The aim is to find which of 10 films that contain oxygen has an ionisation energy of 6.0 eV, to within 0.1 eV. The ionisation energy is calculated with HSE06 in VASP, one candidate at a time. Each structure had first been relaxed with r2SCAN.

Earlier calculations provide the band gap of every candidate, as listed in the following table.

```
candidate      crystal structure    film  band gap (eV)
LaBiTe2O(110)             P4/nmm   8.5 Å            0.9
Cu2O(311)                  Pn-3m   7.6 Å            0.7
LiTaO3(11-20)                R3c   5.2 Å            5.4
ZnCdO2(11-20)                R3m   3.4 Å            2.9
MnSeO3(100)                 Pnma  12.0 Å            3.7
TiGeO4(100)                I-4m2   7.4 Å            4.6
ZnO(110)               rock salt   6.0 Å            1.5
Ag2O(111)                  Pn-3m   5.4 Å            1.6
V2CdO6(010)                 C2/m   7.2 Å            4.3
ZrO2(001)               P4_2/mnm   8.1 Å            4.6
```

The choice is guided by earlier results for films that contain oxygen: within that group, those with a larger band gap mostly show a higher ionisation energy.

Beginning with LaBiTe2O(110), the result is 4.8 eV. The result is below the target, which points to a crystal with a larger band gap. MnSeO3(100), whose band gap is 3.7 eV, gives 7.0 eV. On a straight line through the two latest results, the target corresponds to a band gap of about 2.4 eV. Among the remaining candidates ZnCdO2(11-20) is nearest, with 2.9 eV. Its value is 6.4 eV. This is too high, so the next candidate has a smaller band gap: Ag2O(111), with 1.6 eV. It gives 6.0 eV. The search therefore ends here, after four runs, with this crystal as the answer.